To locate the share of Te replaced by Se giving a density of 5.568 g/cm³ (within 0.020 g/cm³) for ZnBe2CdTe4 (Cm), a series of revPBE+D3 calculations was run in SIESTA. The grid of settings comprised 0, 25, 50, 75 and 100 % only.

At 100 %, the initial calculation yielded 5.160 g/cm³. Since the result from the extreme setting used first was too low, all remaining candidates lay on one side of it. The run with 50 % followed and yielded 5.394 g/cm³.

The change was in the right direction but insufficient. Continuing to 25 % gave 5.512 g/cm³. Since the previous step was in the correct direction but too small, a run at 0 %, further along, was carried out. It yielded 5.562 g/cm³. This lay close enough to the target of 5.568 g/cm³, and the search stopped after four runs.